# A search of crystals of three elements by density

The goal is to find which of 12 crystals of three elements has a density of 9.47 g/cm³, within 0.20 g/cm³. The density is calculated with PBEsol in ABINIT 10.8.3, one candidate at a time.

For all candidates, the mean atomic mass is already available. The following table lists it.

```
candidate          mean atomic mass (u)
Ga3InN (Pm-3m)                     67.6
ScTiH4 (R-3m)                      16.1
Sc3AlN4 (R-3m)                     27.2
LiGaO2 (R3m)                       27.2
HfBeSi (P6_3/mmc)                  71.9
Bi2TeO2 (I4/mmm)                  115.5
PtAsN (P2_13)                      94.7
Al2TeSe (P4/mmm)                   65.1
GaIn3As4 (P-4m2)                   89.2
Si2GeSn (P3m1)                     61.9
K2PdCl4 (I4/mmm)                   46.6
Cd2HgS3 (P3m1)                     86.9
```

Earlier results for crystals of three elements show a trend. Those with a higher mean atomic mass mostly have a higher density. We use this to guide the choice.

1. The first candidate is ScTiH4. Its density comes out as 3.43 g/cm³.
2. The value lies below the target. A crystal with a higher mean atomic mass is therefore next. This is GaIn3As4, at 89.2 u. The result is 5.53 g/cm³.
3. The result falls short of the target. The next crystal needs a higher mean atomic mass. Bi2TeO2 fits this with 115.5 u. Its result is 9.61 g/cm³.

The result lies within the tolerance. This crystal is the answer, found after three runs.